# Matching a prescribed transverse speed of sound within crystals that contain molybdenum

Among 17 crystals that contain molybdenum, one with a transverse speed of sound of 2.815 km/s within 0.070 km/s is sought. Candidates are calculated one after another using PET-OMAD-S in UPET 0.3.1.

The volume per atom of every candidate is known from earlier calculations and is given in the following table.

| candidate | structure | volume per atom (Å³) |
|---|---|---|
| ZrMoCN | P4/mmm | 11.021 |
| Ta3Mo3C4N2 | P2 | 10.514 |
| WMo | P4/nmm | 15.521 |
| ReMo | CsCl type | 14.993 |
| NbMo | P4/mmm | 16.351 |
| ZrMoN2 | R-3m | 10.711 |
| Zn3MoN4 | Pmc2_1 | 12.334 |
| Ta2MoN3 | P-6m2 | 10.387 |
| Hf4Mo2CN5 | P-3m1 | 10.913 |
| Ta2WMo2 | Fmmm | 16.271 |
| W3MoN4 | P-6m2 | 10.050 |
| Ta3Mo3CN5 | P2 | 10.318 |
| TiNbMo4 | P2/m | 15.620 |
| TiMoSi2 | P-6m2 | 14.593 |
| Ru3MoGe4 | R3 | 14.326 |
| MoB | I4_1/amd | 10.162 |
| W2Mo | I4/mmm | 15.577 |

The choice of candidates rests on a trend seen in earlier results for crystals that contain molybdenum, where a larger volume per atom mostly comes with a lower transverse speed of sound.

The first candidate is TiMoSi2, with a transverse speed of sound of 3.416 km/s. The value lies above the target. The search therefore moves to NbMo, with a larger volume per atom of 16.351 Å³, and obtains 2.521 km/s. A linear estimate from the last two results puts the target near a volume per atom of 15.774 Å³. The nearest remaining candidate is TiNbMo4, at 15.620 Å³, which yields 2.780 km/s. This crystal is therefore the one sought, and the search ends.